### Crystals of two elements: looking for a chosen minimum direct gap

The question now is which of 12 crystals of two elements has a minimum direct gap of 1.17 eV, to within 0.10 eV. I calculate the minimum direct gap with LDA+SOC in VASP 6.6.1, one candidate at a time.

Each candidate comes with a known mean atomic mass, given in this table.

```json
[
  {"candidate": "SrSe", "structure": "rock salt", "mean atomic mass (u)": 83},
  {"candidate": "Li2Te", "structure": "antifluorite", "mean atomic mass (u)": 47},
  {"candidate": "SnS", "structure": "rock salt", "mean atomic mass (u)": 75},
  {"candidate": "AlP", "structure": "zinc blende", "mean atomic mass (u)": 29},
  {"candidate": "Li2Se", "structure": "antifluorite", "mean atomic mass (u)": 31},
  {"candidate": "SiS2", "structure": "P4_2/nmc", "mean atomic mass (u)": 31},
  {"candidate": "MgSe", "structure": "rock salt", "mean atomic mass (u)": 52},
  {"candidate": "SnS2", "structure": "P4_2/nmc", "mean atomic mass (u)": 61},
  {"candidate": "SiSn", "structure": "P6_3mc", "mean atomic mass (u)": 73},
  {"candidate": "SnSe", "structure": "rock salt", "mean atomic mass (u)": 99},
  {"candidate": "SiC", "structure": "P6_3mc", "mean atomic mass (u)": 20},
  {"candidate": "MgTe", "structure": "NiAs type", "mean atomic mass (u)": 76}
]
```

Earlier results tell me that, for crystals of two elements, the minimum direct gap mostly goes down when the mean atomic mass goes up. This guides which candidate I try next.

For SnS2, the first candidate, I find 0.67 eV.

The value falls short, so I look for a lower mean atomic mass and pick Li2Te, at 47 u. Its result is 3.00 eV.

From a linear estimate based on the last two results, the target should lie near a mean atomic mass of 58 u. The closest remaining candidate is MgSe (52 u). It gives 2.48 eV.

This is where the search ends without a match. The rule and the results both point to a mean atomic mass between 52 u and 61 u, and no untried candidate has one there. The nearest result belongs to SnS2, at 0.67 eV.